Calculations with SevenNet-0 in SevenNet 0.13.0 are used to determine the pressure at which the lattice parameter b of Fe2CoNi (Cm) equals 2.5229 Å, within 0.0030 Å. Runs can be performed at 0, 2.5, 5 and 10 GPa, and at no other setting.

A first calculation at 0 GPa gives 2.5534 Å.

It is known that pressure usually shortens the lattice parameters. As the value was too high, the search moved to 2.5 GPa, and the result was 2.5378 Å.

From a straight line through the two latest runs, the target lies at about 4.9 GPa. The nearest setting available is 5 GPa. It gives 2.5242 Å.

The deviation from the target is within the tolerance. The search therefore ends.